I looked for the share of Ge replaced by Si that brings the formation energy of TiCoGe (P31m) to -0.658 eV/atom, within 0.009 eV/atom, using PET-OMat-S in UPET 0.3.1 and trying one setting after another. The settings open to us are 0, 33.3, 66.7 and 100 %, and no other values can be run.

To begin with I tried 66.7 %, which gave -0.730 eV/atom.

The value was too low. A single run says nothing about the direction, so the second run went to 0 %, where the result was -0.601 eV/atom.

Drawing a straight line through the last two results puts the target at roughly 29 %. The closest setting I could use was 33.3 %, and there the result was -0.658 eV/atom.

Since this lies within the tolerance, the search was complete after three runs.